To find out at which share of Si replaced by Ag the lattice parameter c of SiC (P6_3mc) equals 10.50 Å within 0.10 Å, a series of PBEsol runs was made in GPAW 26.7.0. Runs exist for 0, 2.78, 6.25 and 25 % and for no other settings.

The first run, at 0 %, gives 10.09 Å. At the end of the range, the first run gave a value that is too low. That leaves settings on one side only. Next is 6.25 %, which gives 10.23 Å. Drawing a straight line through the last two results puts the target near 18.3 %. The nearest setting we can use is 25 %, with a result of 10.84 Å. This search has no setting that works. The target of 10.50 Å sits between the results for 6.25 % and 25 %, which are next to each other among the available settings, and neither is close enough. Of the two, 6.25 % comes nearest with 10.23 Å. A linear interpolation gives about 14.5 % for the target.